To find where the mean nearest-neighbour distance of ScS (rock salt) equals 2.6366 Å within 0.0060 Å, we vary the share of S replaced by Se and calculate each setting with PBEsol in Quantum ESPRESSO. We compute this quantity only at 0, 25, 50, 75 and 100 %.

At 100 %, the calculation yields 2.6963 Å.

Because the first run sits at an extreme setting and its value exceeds the target, every remaining candidate lies on one side. The next run uses 50 % and yields 2.6368 Å.

This run satisfies the tolerance and completes the search.